The aim of this part of the work was to locate the biaxial strain in the (100) plane for which the mean nearest-neighbour distance of Ba2ZnBiSb (Ima2) equals 3.0578 Å within a tolerance of 0.0020 Å. The calculations were carried out with PBE in VASP. Since runs are possible only at -1.2, 0, +1.2 and +2.4 %, the answer is restricted to these values.

Starting at +2.4 %, we obtain 3.0930 Å. It is known that stretching a crystal usually moves its atoms apart. As the current result was too high, this pointed to +1.2 % as the next setting, and the run there gave 3.0820 Å.

Drawing a straight line through the last two points suggests that the target is reached at roughly −1.4 %. At the nearest available setting, −1.2 %, the calculation yields 3.0570 Å. This is close enough to the target of 3.0578 Å to fall within the tolerance, which ended the search.